# Finding a crystal with a wanted degree of spin polarisation near the Fermi level among crystals of two elements

The task is to pick from 10 crystals of two elements the one whose degree of spin polarisation near the Fermi level is 44.6 %, to within 2.0 %. Each candidate in turn is calculated with PBE, using SIESTA.

As a guide, here is the known mean atomic mass of every candidate.

```
candidate,mean atomic mass (u)
CoRh (WC type),80.92
Ni2Ru (antifluorite),72.82
Fe3Pt2 (Immm),111.54
Mn2Fe3 (C2/m),55.48
Co2Ru (antifluorite),72.98
Cu2Ru (antifluorite),76.05
VO2 (P4_2/mnm),27.65
Fe3Ni2 (Immm),56.98
Fe3Co2 (C2/m),57.08
Fe4Ni (C2/m),56.41
```

Earlier results on crystals of two elements show mean atomic mass and degree of spin polarisation near the Fermi level moving in opposite directions in most cases. So a higher mean atomic mass points to a lower degree of spin polarisation near the Fermi level. We start with Co2Ru, which gives 51.8 %. Since the value is too high, the next candidate has a higher mean atomic mass. That is CoRh, with 80.92 u. Its result is 27.6 %. Assuming a straight line through the last two results, the target lies at a mean atomic mass of about 75.34 u. We pick Cu2Ru, whose mean atomic mass of 76.05 u is closest, and get 48.6 %. The search stopped after three runs without a match. The guiding rule and the results place the wanted mean atomic mass between 76.05 u and 80.92 u. No untried crystal lies in this interval. The closest value, 48.6 %, belonged to Cu2Ru.